Band gap of MoSe2 (P6_3/mmc) as a function of number of layers

For MoSe2 (P6_3/mmc), the number of layers that gives a band gap of 1.5 eV within 0.1 eV is determined with rev-vdW-DF2, using VASP. Only the settings 1, 2, 3 and 4 layers are available for runs.

At 4 layers, a value of 0.9 eV is obtained in the first run. The first run was made at one end of the available settings, and its value was too low. Only settings on one side remain, so 2 layers was run next. It gave 1.2 eV. The change was in the right direction but too small. A further step to 1 layer is made and gives 1.5 eV. The result is close enough to 1.5 eV, so the search is ended. In total, three runs were made.